# Pressure needed for a given lattice parameter c in InTlPN (R3m)

Goal: find the pressure at which the lattice parameter c of InTlPN (R3m) reaches 19.63 Å, within 0.02 Å. Calculations with PET-MAD-S 1.6 in UPET 0.3.1. Only 0, 1.5, 3 and 6 GPa are open for calculation.

Run 1: 0 GPa, result 19.69 Å.
As pressure usually shortens the lattice parameters, a value that is too high calls for a step toward 3 GPa. That run gives 19.52 Å.
Drawing a line through the last two results gives about 1.1 GPa. At 1.5 GPa the result is 19.60 Å.
0 GPa and 1.5 GPa are adjacent settings whose results enclose 19.63 Å. Neither is within tolerance, so the search stops without a match. 1.5 GPa is nearer, at 19.60 Å. By linear interpolation the target would be reached at about 1.0 GPa.

Below is each run from this entry, listed in the order it was made.

| pressure (GPa) | c (Å) |
|---|---|
| 0 | 19.69 |
| 3 | 19.52 |
| 1.5 | 19.60 |